Strain along [100] under uniaxial stress as a control on the density of BiFeO3 (P4mm)

The aim here is to find the strain along [100] under uniaxial stress at which BiFeO3 (P4mm) attains a density of 8.05 g/cm³, to within 0.01 g/cm³. The density is computed with r2SCAN+rVV10 in VASP. It should be kept in mind that the calculations were restricted to -1.5, 0, +1.5 and +3 %.

Starting at 0 %, the result is 8.03 g/cm³. The current value is too low, and the physics offers a clear guide here: stretching a crystal usually lowers its density. Following this, the search turns to -1.5 %, where the value is 8.05 g/cm³. The value falls within the tolerance, and the search stops here, having used two runs.